We search 10 crystals that contain cadmium for a mean nearest-neighbour distance of 2.733 Å, within 0.020 Å. Each candidate is calculated in turn with PET-OMAD-S in UPET. The mean atomic mass of each candidate is already known. It is listed below.

| candidate | structure | mean atomic mass (u) |
|---|---|---|
| Cd2PbO4 | Pbam | 70.86 |
| Cd5Te3Se2 | C2/m | 110.28 |
| MgBeCdS3 | P3m1 | 40.32 |
| Cd4SeS3 | P-43m | 78.10 |
| Cd3Hg2Se5 | I-4m2 | 113.33 |
| Zn2Cd3Se3S2 | Cm | 76.90 |
| MgCdO2 | P4/mmm | 42.18 |
| MgCd2Hg3S6 | Cm | 86.94 |
| Cd2AuSn | F-43m | 135.12 |
| Mg4Cd4TeSe3S4 | Imm2 | 64.98 |

Earlier results for crystals that contain cadmium show that those with a higher mean atomic mass mostly have a larger mean nearest-neighbour distance. This guides the choice.

The first candidate is Cd2AuSn. Its mean nearest-neighbour distance comes out at 3.016 Å. The value is above the target, so we pick a lower mean atomic mass. Cd5Te3Se2 has 110.28 u and gives 2.843 Å. The linear estimate for the mean atomic mass is about 94.49 u. MgCd2Hg3S6 comes closest among the remaining candidates, at 86.94 u. Result: 2.497 Å. The search stopped after three runs. According to the results and the search rule, the wanted mean atomic mass lies between 86.94 u and 110.28 u. No untried candidate has a mean atomic mass in this range. The closest result was 2.843 Å, for Cd5Te3Se2.